Target: a band gap of 3.69 eV for KHf2BiO6 (Amm2), within 0.01 eV. Setting varied: pressure. Method: PBEsol in VASP. Keep in mind that the calculations are available at 0, 5, 10 and 15 GPa and at no other settings.

The first run, at 0 GPa, gives 3.52 eV. We began at the edge of the range of settings, and the value fell short. The search can only continue on the remaining side, and the next candidate is 5 GPa, giving 3.58 eV. Fitting a straight line to the last two runs gives about 14.2 GPa. The nearest available setting, 15 GPa, yields 3.70 eV. That result is close enough to the target, and the search ends.